Dependence of the uniaxial stress of W5Si7Ge3 (Fmm2) on strain along [100] under uniaxial stress

The question is which strain along [100] under uniaxial stress brings the uniaxial stress of W5Si7Ge3 (Fmm2) to -8.96 GPa, within 0.80 GPa. It is answered by PET-MAD-S 1.6 calculations carried out with UPET 0.3.1. Runs are available at -2, -1, +1 and +2 % and at no intermediate or further settings.

The first calculation is done at +1 % and gives 3.90 GPa. The result so far is too high. Since more stretching needs more tensile stress, the next run used -2 %, which gave -8.89 GPa. This is within the tolerance, so the search ends after two runs.